Our aim is a volume per atom of 15.8 Å³ for SiO2 (P6_322), within 0.4 Å³. The setting to vary is the share of Si replaced by Sn, and each run is an r2SCAN calculation in VASP 6.6.1. Runs can be done at 0, 25, 50, 75 and 100 %, but not at any setting in between or beyond.

A first calculation at 100 % yields 24.3 Å³. The value from the first run, taken at one end of the settings, is too high. Settings on one side are all that is left to try. Next comes 50 %, giving 19.2 Å³. Drawing a straight line through the last two points puts the target near 17 %, so we run at 25 %, the closest setting available, and get 17.5 Å³. The last step went the right way but not far enough, so the next run is at 0 %, further on. It gives 15.8 Å³. That meets the target of 15.8 Å³. The search is complete after four runs.